At which biaxial strain in the (001) plane does the mean nearest-neighbour distance of Na3IO (Pm-3m) come to 2.5387 Å, within 0.0030 Å? We find out with SevenNet-0 in SevenNet 0.13.0. Only a fixed set of settings is available: -2.4, -1.2, 0, +1.2 and +2.4 %.

We begin with -2.4 %. This gives 2.5197 Å. Here stretching a crystal usually moves its atoms apart. Our result is too low, so 0 % is the sensible next step. It yields 2.5607 Å. We draw a straight line through the last two results. It hits the target near -1.3 %. We run at -1.2 %, the closest setting, and get 2.5399 Å. We are within the tolerance now, and the search stops after three runs.